Goal: find the share of Ga replaced by Al at which the density of GaInN2 (Pm) reaches 5.63 g/cm³, within 0.06 g/cm³. Calculations with LDA in SIESTA are used to answer this. Available settings for the runs: 0, 25, 50, 75 and 100 %, and no others.

A first run is made at 25 % and gives 6.46 g/cm³. That is too high, and one run does not show which way to move, so a second run goes at 50 %. It gives 6.17 g/cm³.

From the last two runs, a linear estimate gives roughly 97 %. The closest setting that can be run is 100 %, and it yields 5.60 g/cm³. That is within tolerance, so the search stops here.